Tuning the volume per atom of AlB2N3 (Cm) through the pressure

The aim of this part of the work was to locate the pressure for which the volume per atom of AlB2N3 (Cm) equals 8.38 Å³ within a tolerance of 0.03 Å³. The calculations were carried out with rev-vdW-DF2 in VASP. Since runs are possible only at 0, 3, 6 and 12 GPa, the answer is restricted to these values.

The first calculation, at 3 GPa, gives 8.81 Å³. It is known that pressure lowers the volume per atom. As the current result was too high, this pointed to 6 GPa as the next setting, and the run there gave 8.65 Å³. From a linear estimate through the previous two runs, the target should lie at about 11.1 GPa. The closest setting that can be used is 12 GPa, and it gives 8.37 Å³. This value lies within the tolerance, so the search was complete after three runs.